Task: find the biaxial strain in the (100) plane at which Ge2TeS (Pm) has a density of 4.91 g/cm³ (tolerance 0.01 g/cm³). Method: PBE, in CP2K. Given: calculations can be carried out at -1.6, -0.8, 0, +0.8 and +1.6 % and at no intermediate or further setting.

Starting at 0 %: 4.86 g/cm³. It is known that stretching a crystal usually lowers its density. With the value too low, the search moves to -1.6 %, which gives 4.96 g/cm³. By a straight line through the last two points, the target lies at about -0.80 %. Next run at -0.8 %, the nearest possible setting, gives 4.91 g/cm³. This is within the tolerance, and the search ends.